Exercise: the minimum direct gap of Cd4SiGeO8 (P2/m) as a function of the biaxial strain in the (010) plane

Suppose we need Cd4SiGeO8 (P2/m) with a minimum direct gap of 0.312 eV, within 0.020 eV. Which biaxial strain in the (010) plane achieves this? Calculations with rev-vdW-DF2 in CP2K will tell. Calculations are available only at the following settings: 0, +0.8, +1.6 and +2.4 %.

The first run, at 0 %, gives 0.625 eV. Here the first result is too high, and it came from an extreme setting. That leaves settings on one side only. Taking +0.8 % next, we obtain 0.519 eV.

Fitting a straight line to the last two results puts the target at roughly +2.36 %. Running at +2.4 %, the nearest setting, gives 0.308 eV. This is within the tolerance, so the search ends.